Selecting from crystals that contain tellurium a crystal of given phonon-limited resistivity at 300 K

This section follows a search among 8 crystals that contain tellurium for a phonon-limited resistivity at 300 K of 26.8 μΩ cm, within 1.0 μΩ cm, in which the candidates are calculated one at a time with r2SCAN in the unnamed code. The Fermi velocity of each candidate is already known from earlier calculations and is listed in the following table.

```
candidate  structure  mean Fermi velocity (×10⁵ m/s)
NiTeSe          P3m1                           5.183
GaTe       rock salt                          11.582
InTe       rock salt                           9.650
Sc2TeSe         R-3m                           3.291
NiTe2      CdI2 type                           5.503
RhTe       NiAs type                           5.586
PtTeSe          P3m1                           4.513
PdTeSe          P3m1                           5.815
```

Earlier results for crystals that contain tellurium show that those with a higher Fermi velocity mostly have a lower phonon-limited resistivity at 300 K. This guides the choice among the candidates. The first candidate is Sc2TeSe, whose phonon-limited resistivity at 300 K comes out as 72.5 μΩ cm. This is too high, so a crystal with a higher Fermi velocity comes next: InTe, whose Fermi velocity is 9.650 ×10⁵ m/s. It gives 24.9 μΩ cm. To raise the result, a crystal with a lower Fermi velocity is chosen, namely PdTeSe at 5.815 ×10⁵ m/s, and it yields 26.4 μΩ cm. That agrees with 26.8 μΩ cm within the tolerance, so this crystal is the one we were looking for.